Calculations with Quantum ESPRESSO, using rev-vdW-DF2, are performed candidate by candidate in order to find which of 11 sheets that contain selenium has an electron affinity of 5.1 eV, within 0.1 eV. The table below lists the band gap of each candidate, taken from calculations carried out previously.

```
candidate                     form  band gap (eV)
As2Se3                single layer           0.75
MoSe2      turned 180°, Se over Mo           1.20
Sn3Se2S4                  2 layers           0.76
Ga2SeS                single layer           2.10
AgBiP2Se6                 2 layers           1.27
ZrHf4Se10                 2 layers           0.46
Sc2Te2Se              single layer           0.27
ZrSe2                 single layer           0.44
Sb4Te3Se3             single layer           0.30
InSe                      2 layers           1.37
WSe2          parallel, Se over Se           1.47
```

In earlier results for sheets that contain selenium, the band gaps and electron affinities have mostly moved in opposite directions, a larger band gap usually meaning a smaller electron affinity. The selection follows this pattern. We begin with As2Se3, which gives 4.6 eV. To raise the result, a candidate with a smaller band gap is needed, and Sc2Te2Se (0.27 eV) is calculated next, giving 5.1 eV. The target of 5.1 eV is matched to within the tolerance, and the search among the crystals stops here.